Search among crystals that contain iodine for a crystal with a set minimum direct gap

Among 11 crystals that contain iodine, a crystal with a minimum direct gap of 0.677 eV, within 0.080 eV, is sought. Candidates are calculated one after the other with WC in FLEUR. Prior to these calculations, all structures were relaxed with PBE.

The table below lists the known mean atomic mass of each candidate.

```
candidate	structure	mean atomic mass (u)
Cs5ICl4	P4/mmm	93
PbIBr	P4/nmm	138
AgI	rock salt	117
Li4AgI5	I4/mmm	77
K5ICl4	P4/mmm	46
Pb2SbI	P3m1	166
K2IBr	P4/mmm	71
Rb2Sr2I3Cl3	Pmmm	83
Na3I2Cl	P-3m1	60
KAs4IO6	P6/mmm	47
SrIBr	P4/nmm	98
```

In choosing candidates, use is made of earlier results for crystals that contain iodine, in which a smaller minimum direct gap was mostly found where the mean atomic mass was higher.

A first calculation was made for Li4AgI5, giving 2.572 eV.

Since the result was too high, PbIBr was chosen next for its higher mean atomic mass of 138 u. A value of 1.760 eV was obtained.

That is too high, so the next candidate should have a higher mean atomic mass: Pb2SbI, with a mean atomic mass of 166 u. It gives 0.631 eV.

This crystal is therefore taken to be the one sought, and the search is concluded after three runs.